For PbSe (rock salt), the biaxial strain in the (001) plane was varied to bring the volume per atom to 26.953 Å³, within 0.060 Å³. Each run was a PBEsol+SOC calculation in VASP. For this question, the available settings were -2.4, -1.6, -0.8 and 0 %, and each run used one of these values.

The search began at 0 %, with a result of 28.154 Å³.

At this point the value was too high. From physics, stretching a crystal usually gives it more volume. Following this, -0.8 % was run next and gave 27.750 Å³.

A straight line through the last two runs reached the target at about -2.38 %. The nearest available setting was -2.4 %, which gave 26.950 Å³.

This was within the tolerance of the target, so the search ended.